**Setting the product of resistivity and mean free path of MgAg (CsCl type) by means of biaxial strain in the (110) plane**

The product of resistivity and mean free path of MgAg (CsCl type) depends on the biaxial strain in the (110) plane. The aim is a value of 9.30 ×10⁻¹⁶ Ω m², within 0.01 ×10⁻¹⁶ Ω m². The runs use r2SCAN in the unnamed plane-wave code. Calculations are available only at 0, +0.8, +1.6 and +2.4 %.

At 0 %, the first run gives 9.26 ×10⁻¹⁶ Ω m². The first run used an extreme setting. Its value was too low. Only settings on one side remain. The next run uses +1.6 %. It gives 9.36 ×10⁻¹⁶ Ω m². The last two runs define a straight line. It meets the target at about +0.64 %. The next run is at +0.8 %, the nearest available setting, and gives 9.31 ×10⁻¹⁶ Ω m². The result matches the target of 9.30 ×10⁻¹⁶ Ω m² within the tolerance. No further run is needed.

Below, each run appears as one row. The rows follow the order in which the runs were made.

```
strain (%),resistivity × mean free path (×10⁻¹⁶ Ω m²)
0,9.26
1.6,9.36
0.8,9.31
```